Among 12 crystals of space group I4/mmm, we are looking for one whose mean nearest-neighbour distance is 1.7434 Å, to within 0.0400 Å. Each candidate is calculated in turn with PET-OMat-S in UPET 0.3.1. For every candidate, the mean atomic mass is known in advance and listed below.

```
candidate      mean atomic mass (u)
Ni2Mo                         71.11
LaYB8C4                       25.88
MnFe4                         55.66
KNi2S2                        44.12
ZrFe2Sn2                      88.07
Al4In                         44.55
Ta8Pt                        182.52
CaN2                          22.70
Ge6SnSe7                      79.09
Ta2FeRuPb4O12                 76.98
NbW4C5                        88.83
HfTi5Cr2N8                    39.62
```

Earlier results for crystals of space group I4/mmm show that those with a higher mean atomic mass mostly have a larger mean nearest-neighbour distance as well. We use this to guide the choice among the candidates.

1. The search opens with Al4In, whose calculated mean nearest-neighbour distance is 2.8758 Å.
2. The result is above the target. We therefore move to a lower mean atomic mass and try CaN2 (22.70 u), which gives 1.6126 Å.
3. Joining the last two results with a straight line points to a mean atomic mass of about 24.96 u. Among the remaining crystals, LaYB8C4 is closest with 25.88 u. It yields 1.7695 Å.

With that, this crystal meets the target of 1.7434 Å, and no further candidates need checking.